Finding the right strain along [001] under uniaxial stress for the volume per atom of CsSnI3 (cubic perovskite)

At what strain along [001] under uniaxial stress does the volume per atom of CsSnI3 (cubic perovskite) reach 49.46 Å³, within 0.06 Å³? Calculations with PW91 in VASP 6.6.1 answer the question. The calculations could be run only at -1.6, -0.8, 0, +0.8 and +1.6 %.

The search begins at 0 %, which gives 49.93 Å³. So far the value is too high. Physics tells us that stretching a crystal usually gives it more volume. That points the search toward -1.6 %. The run there gives 49.33 Å³.

The target is caught between -1.6 % and 0 %. So we run at -0.8 %, inside that range. It yields 49.63 Å³. No setting hits the target. The results for -1.6 % and -0.8 %, two neighbouring settings, bracket 49.46 Å³. Both miss by more than the tolerance. The nearest is -1.6 %, which gives 49.33 Å³. Drawing a straight line between the two results puts the target at roughly -1.25 %.

All of the calculations described so far appear below. They are listed in the order they were run.

| strain (%) | volume per atom (Å³) |
|---|---|
| 0 | 49.93 |
| -1.6 | 49.33 |
| -0.8 | 49.63 |